For ThGe2 (I4_1/amd), the biaxial strain in the (001) plane is varied until the mean nearest-neighbour distance comes within 0.002 Å of 2.731 Å. All runs use SevenNet-0 in SevenNet. The choice of setting is limited to -2.25, -1.5, -0.75 and 0 %.

The first run, at 0 %, gives 2.753 Å. The last result was too high. The choice of the next setting follows from the fact that stretching a crystal usually moves its atoms apart. That setting is −1.5 %. It yields 2.732 Å. This lies close enough to the target of 2.731 Å. The search stops after two runs.